**A search among crystals of space group I-4m2 that contain selenium for a given formation energy**

Among 10 crystals of space group I-4m2 that contain selenium, a crystal is sought whose formation energy lies within 0.05 eV/atom of -0.58 eV/atom. The formation energy is obtained candidate by candidate from r2SCAN calculations in VASP.

For each candidate, the mean nearest-neighbour distance has been determined in earlier calculations. These values are as follows.

```
candidate	mean nearest-neighbour distance (Å)
Cd4HgSe5	2.6602
ScGeSbTe2Se2	2.8281
Zn5SeS4	2.3485
Cd2HgTe2Se	2.7618
Mg5TeSe4	2.6006
Zn5Te4Se	2.5973
Mg3Se2S	2.5153
NaTlSe2	2.9604
Mg5SeS4	2.4634
SnAs2Se4	2.6866
```

Earlier results for crystals of space group I-4m2 that contain selenium show that those with a larger mean nearest-neighbour distance mostly have a higher formation energy, and this guides the choice of candidates. The search started from Mg5TeSe4, for which the calculated formation energy is -1.38 eV/atom. Because the result is too low, a candidate with a larger mean nearest-neighbour distance followed, namely ScGeSbTe2Se2 with 2.8281 Å. The calculated value is -0.58 eV/atom. The result matches the target of -0.58 eV/atom, so this is the crystal that was looked for.